This page tracks a search through 13 crystals of space group Cm for a band gap of 1.287 eV within 0.100 eV, with each candidate calculated separately in GPAW at the WC level. Before these calculations, all structures were relaxed with r2SCAN. Each candidate's mean atomic mass is known in advance, as shown in the following table.

| candidate | mean atomic mass (u) |
|---|---|
| Co2NiRhRu | 76.1 |
| AlGaInP3 | 50.7 |
| In3SbAs2 | 102.7 |
| Zr2TiGeO8 | 35.9 |
| Si3Ge2Pb3C4 | 74.9 |
| Si4SnC5 | 29.1 |
| Si13Ge | 31.3 |
| Ga3InN4 | 47.5 |
| AlGaInSb3 | 96.1 |
| AlGaInAs3 | 72.7 |
| Cu2HgSiTe3Se | 102.2 |
| CaNbVO6 | 31.1 |
| Zr3Hf3SN6O2 | 63.8 |

Since earlier results for crystals of space group Cm show that those with a higher mean atomic mass mostly have a smaller band gap, we let the mean atomic mass guide which candidate comes next.

A first calculation for AlGaInAs3 gives a band gap of 0.469 eV. Because the result is too low, we choose AlGaInP3 next, whose mean atomic mass of 50.7 u is lower. Its value is 1.424 eV. That is too high, so a crystal with a higher mean atomic mass is next: Zr3Hf3SN6O2, whose mean atomic mass is 63.8 u. It gives 1.248 eV. That matches the target of 1.287 eV closely enough, and this crystal is the one the search was after.